The task is to find, among 10 crystals that contain yttrium, a crystal whose mean nearest-neighbour distance is 2.6258 Å within 0.0400 Å. Calculations with PET-OMAD-S in UPET treat one candidate after another.

Each candidate's mean atomic mass is already available, as listed here.

\begin{tabular}{lr}
\hline
candidate & mean atomic mass (u) \\
\hline
LuYIn6 (P4/mmm) & 119.1 \\
NaY3TeSeS3 (P-6) & 65.8 \\
Y3GaIn2N6 (P4mm) & 54.2 \\
Y10Si3Ge3 (P-62m) & 74.5 \\
K3LaY2Te6 (C2/m) & 100.0 \\
YAlO3 (P6\_3/mmc) & 32.8 \\
YMgGa (P-62m) & 61.0 \\
Y3ScPt4Sb4 (P-43m) & 131.6 \\
YSc2N3 (I4/mmm) & 36.8 \\
YAgTe2 (P-42\_1m) & 113.0 \\
\hline
\end{tabular}

Within crystals that contain yttrium, earlier results link a higher mean atomic mass to a larger mean nearest-neighbour distance in most cases. This points the search to the next candidate.

The calculation for Y3GaIn2N6, the first candidate, gives 2.2233 Å. The last value is too low. A higher mean atomic mass points to Y10Si3Ge3, at 74.5 u, which gives 2.9265 Å. Based on a straight line through the last two values, the target lies at a mean atomic mass of approximately 65.8 u. The closest candidate not yet calculated is NaY3TeSeS3, at 65.8 u, and its result is 2.6173 Å. That settles the search: this crystal is the one wanted.